We look for an electron affinity of 4.583 eV, within 0.040 eV, among 10 films with (11-20) faces. Each candidate is calculated separately. The method is LDA, the program GPAW. We did not relax the structures again. They had been relaxed with PBE before.

We already have the band gap for all candidates from earlier calculations. They are listed below.

| candidate | crystal structure | film | band gap (eV) |
|---|---|---|---|
| AlGaInAs3(11-20) | P3m1 | 4.2 Å | 1.7 |
| AlGa2P3(11-20) | P3m1 | 7.8 Å | 1.2 |
| Mg2PBr(11-20) | R3m | 16.9 Å | 0.7 |
| In3SbP2(11-20) | P3m1 | 4.4 Å | 1.5 |
| GaInAsN(11-20) | P3m1 | 7.6 Å | 0.5 |
| GaInSb2(11-20) | R3m | 4.5 Å | 1.0 |
| Ca2Zn2SeS3(11-20) | P3m1 | 8.3 Å | 2.2 |
| Al2O3(11-20) | R-3 | 7.3 Å | 3.4 |
| In2AsP(11-20) | R3m | 6.4 Å | 0.6 |
| Ga3SbAs2(11-20) | P3m1 | 10.4 Å | 0.6 |

Among films with (11-20) faces, a larger band gap mostly goes with a smaller electron affinity. Earlier results show this. It guides our choice. We begin with AlGa2P3(11-20) and obtain 4.455 eV. This is too low. So we pick a crystal with a smaller band gap: GaInSb2(11-20), with 1.0 eV. It gives 3.891 eV. The rule of thumb did not work for GaInSb2(11-20). Its result lies further from the target. The band gap is only part of the story. We go on. As the result is too low, GaInAsN(11-20) was taken next because of its smaller band gap, 0.5 eV, and it gives 4.878 eV. This lies above the target. So we move to a larger band gap. Mg2PBr(11-20) has 0.7 eV and gives 4.558 eV. The result is close enough to 4.583 eV, and the search stops here.